Target density among crystals of four elements

Using MACE-MPA-0 in MACE, I calculate the density of 12 crystals of four elements one at a time until one gives 5.125 g/cm³ within 0.200 g/cm³.

Below, the candidates are listed with their known mean atomic mass.

\begin{tabular}{lrr}
\hline
candidate & structure & mean atomic mass (u) \\
\hline
Ni3Ru5Si2Ge2 & Pm & 73.57 \\
AlNiPtAs & Pmn2\_1 & 88.92 \\
Li2VBiO6 & P4/m & 36.98 \\
YSc2In3N6 & Cm & 50.61 \\
Hf3Nb2Cr3N8 & Pm & 61.83 \\
TiVMoN3 & P3m1 & 39.46 \\
PdPt3Si3Ge & Pm & 106.07 \\
Hg6TeSe4S & P3m1 & 139.92 \\
ZrTi2Pb3O9 & P4/mmm & 63.50 \\
Sc2GeSnO7 & Cm & 35.75 \\
TiRuMo2N4 & P3m1 & 49.61 \\
AlWMo2N4 & Cm & 57.34 \\
\hline
\end{tabular}

Earlier results for crystals of four elements show that those with a higher mean atomic mass mostly have a higher density. I used this to choose among the candidates.

I start with TiVMoN3, whose density comes out at 6.848 g/cm³.

To bring the value down, I pick Sc2GeSnO7, with a lower mean atomic mass (35.75 u), and get 4.300 g/cm³.

Too low, so next comes Li2VBiO6 with a higher mean atomic mass of 36.98 u, giving 5.243 g/cm³.

With this result, the search is complete. This is the crystal I was after.